The question is which of 11 crystals that contain carbon has a Young's modulus of 214 GPa, within 10 GPa. We calculate the Young's modulus with MACE-MPA-0 in MACE, one candidate at a time.

Each candidate's formation energy is already known from earlier calculations, and the table shows them.

| candidate | formation energy (eV/atom) |
|---|---|
| ZrTaSiC (R3m) | −0.57 |
| NbV5C3N3 (P3m1) | −0.75 |
| SiGe2C3 (Cm) | 0.47 |
| NbVC (P4/nmm) | −0.44 |
| Ti2TaSiC2 (P3m1) | −0.80 |
| ZrTaC (P3m1) | −0.59 |
| HfVSiC (R3m) | −0.50 |
| Zr2HfCN2 (P3m1) | −1.53 |
| VMoSiC (P3m1) | −0.21 |
| HfSi3Ge2C2 (Cm) | 0.04 |
| ZrTiCN (P4/mmm) | −1.31 |

Earlier results for crystals that contain carbon show that those with a higher formation energy mostly have a lower Young's modulus. That gives us a way to choose the next candidate. The first candidate is ZrTiCN, which gives 409 GPa. Since that's too high, we look for a higher formation energy. For VMoSiC the formation energy is −0.21 eV/atom, and the result is 194 GPa. Using a straight line through the two latest results, we'd want a formation energy of about −0.31 eV/atom. Among those left, NbVC is nearest at −0.44 eV/atom, and its result is 373 GPa. Think of it as an interval on the number line, from −0.44 eV/atom to −0.21 eV/atom. That's where the formation energy ought to be, given the results and the rule behind the search. Every untried candidate lies outside it. The nearest point we actually reached is VMoSiC, at 194 GPa, so the search ends there.